**Pressure as a means of setting the minimum direct gap of ZnCdTe2 (P-4m2)**

At which pressure does the minimum direct gap of ZnCdTe2 (P-4m2) attain 1.881 eV, within a tolerance of 0.020 eV? This question is addressed by GLLB-SC calculations in GPAW. All calculations were performed on structures previously relaxed at the r2SCAN level. Runs could be performed exclusively at 0, 1.5, 3 and 4.5 GPa, and no intermediate settings were considered.

At 0 GPa, the first result is 1.481 eV.

A result that is too low at the outermost setting leaves only one direction open. The subsequent run therefore used 1.5 GPa, for which the value was 1.627 eV.

A straight line through the last two runs reaches the target at approximately 4.1 GPa. The nearest available setting, 4.5 GPa, gives 1.869 eV.

This falls within the tolerance, and the search is accordingly concluded.